Finding a crystal of chosen density among crystals of space group R3

This brief searches 14 crystals of space group R3 for a density of 7.29 g/cm³ within 0.10 g/cm³. Candidates are calculated one by one with PBE in Quantum ESPRESSO 7.5.

The table gives the known mean atomic mass for every candidate.

```
candidate	mean atomic mass (u)
TiIn3O6	48.83
K2BiSbO6	50.49
Mg2TiSnO6	31.12
Mn3CoSi4	42.01
Ga3In3WO12	48.92
Ba3Mg2CdB3O9F3	38.40
Li2MoSnO6	32.45
Mg2GeSnO6	33.59
AlGa5N6	38.30
HfTiAlCuO6	41.29
YScIn2O6	45.95
CsNiP3O9	30.61
LiTiSnSbO6	39.13
InFe2BiO6	53.15
```

For crystals of space group R3, earlier data link a higher mean atomic mass to a higher density in most cases, and this steers the selection.

1. The search starts with CsNiP3O9, which gives 3.08 g/cm³.
2. That is too low. The next candidate has a higher mean atomic mass: InFe2BiO6 (53.15 u), which gives 7.25 g/cm³.

The result is close enough to the target, and the search among crystals stops here.